## The biaxial strain in the (0001) plane at which La2ScAlO6 (R-3) reaches the wanted volume per atom

You wanted to know what biaxial strain in the (0001) plane brings the volume per atom of La2ScAlO6 (R-3) to 12.329 Å³, give or take 0.020 Å³. I ran SevenNet-l3i5+D3(BJ) calculations in SevenNet to find out. We can run at -0.8, 0, +0.8 and +1.6 %, but not at anything in between or beyond those.

At 0 %, the starting point, the result was 12.080 Å³.

Because stretching a crystal usually gives it more volume, a value that is too low tells you which side of the range to search. I therefore went to +1.6 % and got 12.338 Å³.

That falls within the tolerance, so no further runs were needed.

Exactly 12.329 Å³ would, by interpolation between the runs, correspond to about +1.544 %.